The aim was to find, among 10 crystals that contain mercury, a crystal whose effective electron mass is 0.261 mₑ to within 0.020 mₑ. Each candidate was calculated separately using r2SCAN in GPAW 26.7.0. From earlier calculations, the band gap is already available for all candidates:

```json
[
  {"candidate": "ZnAg2HgAs2S6", "structure": "P1", "band gap (eV)": 1.8},
  {"candidate": "Cd4Hg2Se3S3", "structure": "P3m1", "band gap (eV)": 0.4},
  {"candidate": "ZnHgS2", "structure": "R3m", "band gap (eV)": 0.8},
  {"candidate": "Be2Hg2SeS3", "structure": "P3m1", "band gap (eV)": 0.8},
  {"candidate": "Mg2ZnCd2Hg3Te8", "structure": "Cm", "band gap (eV)": 0.9},
  {"candidate": "MgCd2HgTe2S2", "structure": "Cm", "band gap (eV)": 0.5},
  {"candidate": "Cs4Ni3HgF12", "structure": "R-3m", "band gap (eV)": 2.1},
  {"candidate": "HgHF", "structure": "half-Heusler", "band gap (eV)": 1.2},
  {"candidate": "Na2HgO2", "structure": "I4/mmm", "band gap (eV)": 2.1},
  {"candidate": "Zn2CdHg2S5", "structure": "Imm2", "band gap (eV)": 1.0}
]
```

Among crystals that contain mercury, a larger band gap has generally gone together with a larger effective electron mass in earlier results. The selection here is guided accordingly.

1. Starting with Zn2CdHg2S5, the result is 0.125 mₑ.
2. Too low, so HgHF was next, as its band gap of 1.2 eV is larger. The result was 0.260 mₑ.

That matches the target of 0.261 mₑ, so this crystal is the one looked for.